### Searching crystals that contain antimony for a target band gap

We want to find, among 13 crystals that contain antimony, one with a band gap of 0.27 eV give or take 0.06 eV. Each candidate is calculated in turn using VASP 6.6.1 with r2SCAN. Structure relaxation was done in an earlier step, using LDA. We already have the mean atomic mass of all candidates. Here it is:

| candidate | structure | mean atomic mass (u) |
|---|---|---|
| GaIn2Sb3 | Imm2 | 110.8 |
| Li2TaSbO6 | R3 | 41.3 |
| Ca2TaSbO6 | I4/m | 47.9 |
| Al2Ga3BSb5As | Cm | 79.8 |
| Ga2InSbAs2 | P3m1 | 87.6 |
| In2SbP | Cm | 95.6 |
| Ga5SbAs2P2 | R3m | 68.2 |
| In5SbAs2P2 | R3m | 90.8 |
| BaMn2BiSb | P3m1 | 115.6 |
| AlSb | zinc blende | 74.4 |
| Li3Hg2SbO6 | C2/m | 53.3 |
| Ni6SbS2 | I4mm | 59.8 |
| CaMn2BiSb | P3m1 | 96.1 |

Previous results for crystals that contain antimony show band gap mostly decreasing as mean atomic mass increases, so the candidates are chosen with that in mind. We start with AlSb, which gives 1.44 eV. We need to come down, so we try CaMn2BiSb, whose mean atomic mass of 96.1 u is higher. The calculation gives 0.00 eV. From the last two results, a linear estimate gives a mean atomic mass of about 92.0 u. In5SbAs2P2, at 90.8 u, is the closest remaining candidate, and the calculation gives 0.00 eV. That is too low, so we move to a crystal with a lower mean atomic mass: Ga2InSbAs2, at 87.6 u. It gives 0.00 eV. The result is below the target. Next is Al2Ga3BSb5As, whose mean atomic mass is lower at 79.8 u, and it comes out at 0.33 eV. This is the crystal we were looking for, and the search ends here.